Which of 10 crystals that contain magnesium has an effective electron mass of 0.42 mₑ, within 0.01 mₑ? The effective electron mass is calculated with LDA in SIESTA, one candidate at a time. Structural relaxation was done first, with PBE+D3(BJ), and the calculations here were run on the resulting structures.

Here are the minimum direct gaps of all candidates, taken from earlier calculations.

| candidate | structure | minimum direct gap (eV) |
|---|---|---|
| MgPbSeS | P3m1 | 0.43 |
| MgPbO2 | Amm2 | 1.19 |
| MgSnO2 | Imma | 1.70 |
| MgZnCl4 | C2/m | 4.64 |
| MgIn2SiO6 | P-6m2 | 0.65 |
| CaMg2HgO4 | R3m | 1.53 |
| MgGeO2 | Amm2 | 1.37 |
| MgSn3O4 | P4mm | 1.77 |
| MgSnO2 | Amm2 | 1.30 |
| MgZnSn2O4 | P4mm | 1.51 |

The choice is guided by a trend seen earlier for crystals that contain magnesium. Those with a larger minimum direct gap mostly show a larger effective electron mass.

We start with MgIn2SiO6. Its effective electron mass comes out as 0.19 mₑ.

Since the value lies below the target, we take MgZnCl4, whose minimum direct gap is larger at 4.64 eV. Its result is 0.41 mₑ.

This crystal is the one that was looked for, so the search stops here.